**Progress report: pressure and the longitudinal speed of sound of InN (wurtzite)**

I am looking for the pressure at which the longitudinal speed of sound of InN (wurtzite) comes to 5.47 km/s (within 0.01 km/s), using PET-OMAD-S in UPET. My runs are restricted to 0, 1.5, 3 and 6 GPa.

My first calculation was at 0 GPa. The result is 5.30 km/s. First run: extreme setting, value too low. Remaining settings lie on one side. Run at 3 GPa gives 5.47 km/s. Since this is within the tolerance, no further runs were needed.